Which biaxial strain in the (001) plane brings the volume per atom of Ti2W5 (Fmmm) to 15.88 Å³? We accept anything within 0.02 Å³. To find out, we run r2SCAN in VASP. There are runs at -2.25, -1.5, -0.75 and 0 %. Those are the only settings we can use.

The first run is at 0 %. It gives 16.02 Å³. The value came out too high. What we know is that stretching a crystal usually gives it more volume. So −1.5 % is the sensible next step. It gives 15.74 Å³.

From a straight line through the last two runs, the target sits at roughly −0.75 %. Running at −0.75 %, the closest option, gives 15.88 Å³. This meets the target 15.88 Å³ within the tolerance. No more runs are needed.